# Tuning the band gap of SrS (rock salt) by share of Sr replaced by Ca

For SrS (rock salt), the question is which share of Sr replaced by Ca gives a band gap of 2.46 eV within 0.01 eV. Each run is a PBE calculation in GPAW. The entries for this crystal cover 0, 25, 50, 75 and 100 % and no other settings.

The search begins at 100 % with a result of 2.41 eV. A value below the target at the end of the range leaves only one direction open. The run with 75 % comes next and gives 2.43 eV. The change was in the right direction but too small. A run further on, at 50 %, gives 2.47 eV. This value is close enough to 2.46 eV, so no further runs are needed. Total: three runs. Interpolating between runs gives about 56.3 % for exactly 2.46 eV.

Below is a list of all runs, in the order in which they were made.

```
share replaced (%)  band gap (eV)
100                          2.41
75                           2.43
50                           2.47
```